For TaIrSi2 (Pmn2_1), the biaxial strain in the (001) plane is sought that brings the density to 12.60 g/cm³, within 0.04 g/cm³, using PBE calculations in VASP. Calculations are available only at -3, -1.5, 0, +1.5 and +3 %.

The search starts at 0 %, which gives 12.27 g/cm³. It is known that stretching a crystal usually lowers its density. The value so far is too low, so the search continues with −1.5 %, which yields 12.46 g/cm³.

The linear estimate from the last two runs is about −2.6 %. The closest setting available is −3 %, which gives 12.62 g/cm³. This is within the tolerance, so the search ends.